Problem: which of 8 germanium-doped crystals that contain selenium has a maximum gap near the Fermi level of 0.94 eV, within 0.03 eV? We calculate the maximum gap near the Fermi level one candidate at a time, with PBEsol in VASP 6.6.1.

Before starting, we collect the distance to the site's neighbours of each candidate. These results come from earlier calculations and appear in the table below.

| candidate | crystal structure | defect | mean distance to neighbours (Å) |
|---|---|---|---|
| SnSe2O6 | Pa-3 | Ge-doped, cell of 36 atoms | 1.899 |
| PbSe | rock salt | Ge-doped, cell of 32 atoms | 2.943 |
| BiSb3Te4Se2 | – | Ge-doped, sheet, cell of 20 atoms | 2.882 |
| AlGaAg2Se4 | I-4 | Ge-doped, cell of 32 atoms | 2.529 |
| ZnHgSiSe4 | I-4 | Ge-doped, cell of 35 atoms | 2.391 |
| ScSb3Te2Se4 | – | Ge-doped, sheet, cell of 20 atoms | 2.927 |
| Na3AsSe3 | R3c | Ge-doped, cell of 28 atoms | 2.401 |
| Sb4Te3Se3 | – | Ge-doped, sheet, cell of 20 atoms | 2.871 |

Among germanium-doped crystals that contain selenium, a larger distance to the site's neighbours mostly goes with a smaller maximum gap near the Fermi level. This is known from earlier results. It helps us choose the next candidate.

The first candidate is Ge-doped BiSb3Te4Se2. Its maximum gap near the Fermi level comes out as 0.64 eV.

This is too low. So we choose a crystal with a smaller distance to the site's neighbours: Ge-doped Sb4Te3Se3, with 2.871 Å. It gives 0.51 eV.

This is unexpected. The result for Ge-doped Sb4Te3Se3 is further from the target, although its distance to the site's neighbours pointed the other way. Other factors besides the distance to the site's neighbours must matter. We carry on. We are below the target. We therefore move to a smaller distance to the site's neighbours. The candidate Ge-doped AlGaAg2Se4 has 2.529 Å and gives 0.30 eV.

For Ge-doped AlGaAg2Se4, the value went the wrong way. So the distance to the site's neighbours does not fully determine the outcome. The search goes on. We are below the target. We therefore move to a smaller distance to the site's neighbours. The candidate Ge-doped ZnHgSiSe4 has 2.391 Å and gives 0.93 eV.

This is within the tolerance. So this crystal is the one we were looking for.